The aim is to find the strain along [0001] under uniaxial stress that brings the volume per atom of ZnSiN2 (R-3m) to 8.609 Å³, to within 0.007 Å³. Each run is a calculation with PBEsol in VASP. Calculations are available only at 0, +0.8, +1.6 and +2.4 %.

The calculation at 0 %, the first in the series, gives 8.557 Å³. The value found up to this point is too low. Stretching a crystal usually gives it more volume, so the search moves to +1.6 %, where the result is 8.655 Å³. By a linear estimate from the last two runs, the target lies at about +0.85 %. The closest setting that can be used is +0.8 %, and it gives 8.605 Å³. The target is reached within the tolerance, and the search finishes here.